Our goal here: a density of 3.58 g/cm³ for TiSiC2 (P3m1), within 0.01 g/cm³, by choosing the right biaxial strain in the (11-20) plane. All runs are done with MACE-MPA-0 in MACE 0.3.16. You can pick from -0.8, 0, +0.8 and +1.6 %, and no other settings are possible for the runs.

Our starting point is 0 %, with a result of 3.55 g/cm³.

It helps to remember that stretching a crystal usually lowers its density. Our value is too low, so -0.8 % is the next setting on the right side, and it gives 3.58 g/cm³.

This is within the tolerance of the target, so the search stops here.